We look for the pressure that brings the lattice parameter c of Si2GeSn3N8 (Pm) to 8.2235 Å, within 0.0050 Å, calculating each setting with PBEsol in VASP. Only the settings 0, 2, 4 and 6 GPa are available, so the search is limited to these values.

Run one is at 0 GPa. It gives 8.3280 Å.
The value so far is too high. Since pressure usually shortens the lattice parameters, we move to 4 GPa, which gives 8.2584 Å.
A linear estimate based on the last two runs gives 6.0 GPa. Next is 6 GPa, the closest available setting, with a result of 8.2268 Å.
That result is close enough to the target of 8.2235 Å, and we stop after three runs.